## How the share of Cd replaced by Hg sets the transverse speed of sound of Cd8Te6SeS (Pmm2)

The aim here is to find the share of Cd replaced by Hg at which Cd8Te6SeS (Pmm2) has a transverse speed of sound of 1.85 km/s, give or take 0.05 km/s, using calculations with Stillinger-Weber in LAMMPS. The calculations can only be run at a fixed set of settings, however: 0, 37.5, 50, 75 and 100 %.

The first run, at 100 %, gives 1.36 km/s. The search began at an extreme setting, and the result came out too low. That leaves settings on one side only. Trying 75 % next gives 1.48 km/s. The last step went the right way but not far enough, so the next run is at 50 %, further on. It gives 1.62 km/s. The linear estimate from the two latest runs is about 9 %. Running at 0 %, the nearest possible setting, gives 1.97 km/s. Since the results at 0 % and 50 % bracket the target, we try 37.5 %, which sits between them, and obtain 1.72 km/s. No available setting hits the target. The neighbouring settings 0 % and 37.5 % bracket 1.85 km/s, yet both miss it by more than the tolerance allows. The nearest result comes from 0 %, with 1.97 km/s. Interpolating linearly between them puts the target at roughly 18 %.